## Finding a target minimum direct gap among films that contain aluminium

Here we have 12 films that contain aluminium. We want one whose minimum direct gap is 1.6 eV, give or take 0.1 eV. The runs use PBEsol in the unnamed code, one candidate at a time. Earlier calculations give the mean nearest-neighbour distance of each candidate. The table below lists them.

```
candidate             crystal structure                     film  mean nearest-neighbour distance (Å)
AlGa2In3As3P3(010)                   Cm                   18.3 Å                               2.4447
Y3AlN4(11-20)                      R-3m                    8.3 Å                               2.1679
AlGaInAs3(10-10)                 P6_3mc                   10.6 Å                               2.4692
Sr3Al2O6(101)                    I4/mmm                    7.4 Å                               2.0109
Al4GaAsP4(11-20)                    R3m                    5.8 Å                               2.3510
Al2Ga2SiO8(001)                    C2/m                    7.5 Å                               1.7947
Al2GaInN4(100)                      I-4                    4.6 Å                               1.8073
Zn7Al7As2P5S7(11-20)                  –  13 Å, As at the surface                               2.3070
Al3Ga2SbAs4(11-20)                  R3m                    4.1 Å                               2.4200
Al3InSb3As(11-20)                   R3m                   13.0 Å                               2.5796
AlAsN2O(010)                         Cc                   11.6 Å                               1.7310
Al2In2P3N(11-20)                   P3m1                    7.7 Å                               2.2510
```

We choose the next candidate with a rule from earlier results. For films that contain aluminium, the minimum direct gap is mostly smaller when the mean nearest-neighbour distance is larger.

We begin with AlGaInAs3(10-10) and obtain 0.8 eV. This lies below the target. So we move to a smaller mean nearest-neighbour distance. Y3AlN4(11-20) has 2.1679 Å and gives 0.5 eV. Against the rule of thumb, Y3AlN4(11-20) takes us away from the target. The mean nearest-neighbour distance is not the only factor. The search continues. To raise the result, a candidate with a smaller mean nearest-neighbour distance was selected, namely Al2Ga2SiO8(001) (1.7947 Å). It gave 1.6 eV. It is within the tolerance, so the search ends with this crystal.